Selection of a crystal of prescribed longitudinal speed of sound from crystals that contain silver

Objective: one of 13 crystals that contain silver with a longitudinal speed of sound of 5.2 km/s, to within 0.1 km/s. Method: PET-OMat-S in UPET, one candidate per run.

Known values of mean atomic mass for all candidates are as follows.

| candidate | structure | mean atomic mass (u) |
|---|---|---|
| NiCuAg2Sn2 | Immm | 95.90 |
| AlCoAg2 | R-3m | 75.41 |
| NiAg2Sn | P3m1 | 98.29 |
| TiAl2Ag | R3m | 52.43 |
| Ag3PbP7 | P2_1/m | 67.97 |
| InAgSe2 | Amm2 | 95.16 |
| LaNiAg | P-62m | 101.82 |
| TiAl2Ag | P-6m2 | 52.43 |
| Ag4TeSe3S2 | Cm | 86.01 |
| NiAgSn8 | C222 | 111.62 |
| NaAl2AgTe4 | I-4 | 86.90 |
| InCu2Ag | P-3m1 | 87.45 |
| Ni2AgRh | P3m1 | 82.04 |

Among crystals that contain silver, previous calculations indicate that those with a higher mean atomic mass mostly have a lower longitudinal speed of sound, which is used to select the next candidate.

The first calculation, for LaNiAg, yields 3.6 km/s. The value falls short of the target. Ag3PbP7, whose mean atomic mass is lower at 67.97 u, is calculated next. It gives 3.8 km/s. The result is too low. Next is a crystal with a lower mean atomic mass: TiAl2Ag (R3m), with 52.43 u. It gives 5.2 km/s. This crystal meets the criterion. The search ends after three runs.